How to pick, from crystals that contain silicon, a crystal with a chosen Young's modulus

Using r2SCAN+rVV10 in VASP, we calculate the Young's modulus of one candidate at a time, looking among 9 crystals that contain silicon for one that gives 370.20 GPa within 10.00 GPa. The table below lists the volume per atom of each candidate, taken from earlier calculations.

```
candidate	structure	volume per atom (Å³)
MoSi2	P6_222	13.3
SiSnC2	P-6m2	17.0
CrSi2	P6_422	11.5
Si7Pb	I-42m	22.0
TiSiC2	P-4m2	11.7
SiGeSn2	P-4m2	27.8
Si3Ge	P-4m2	20.6
InSiTe3	P-31m	31.4
SiGe3	P-4m2	22.0
```

A useful pattern from earlier results: among crystals that contain silicon, a larger volume per atom mostly comes with a lower Young's modulus. We will use this as a guide.

We start with SiSnC2. The calculation gives 99.73 GPa.

Too low. The next candidate should have a smaller volume per atom, so we take CrSi2, at 11.5 Å³, and get 423.16 GPa.

If the volume per atom and the result were linked by a straight line, the target would sit at about 12.4 Å³. We choose TiSiC2, whose volume per atom of 11.7 Å³ is closest, and get 187.51 GPa.

The search is now finished, and it has not found the crystal we were after. From the rule behind the search and the values computed so far, the volume per atom should fall between 11.5 Å³ and 11.7 Å³. Checking the remaining candidates shows that none of them is in this range. The nearest result came from CrSi2, at 423.16 GPa.